## The share of In replaced by Al at which GaIn3P4 (Pm) reaches a given density

We look for the share of In replaced by Al that brings the density of GaIn3P4 (Pm) to 4.68 g/cm³. A deviation of 0.09 g/cm³ is allowed. The method is SCAN, in VASP 6.6.1. Runs are possible only at 0, 33.3, 66.7 and 100 %.

The first run is at 33.3 %. It gives 4.11 g/cm³.

This is below the target. With only one run, the direction is unclear. So we also run at 100 %. The result is 2.79 g/cm³.

The last two runs give a straight line. It reaches the target at about 4 %. We run at 0 %, the nearest setting, and get 4.63 g/cm³.

The value lies within the tolerance, so we stop.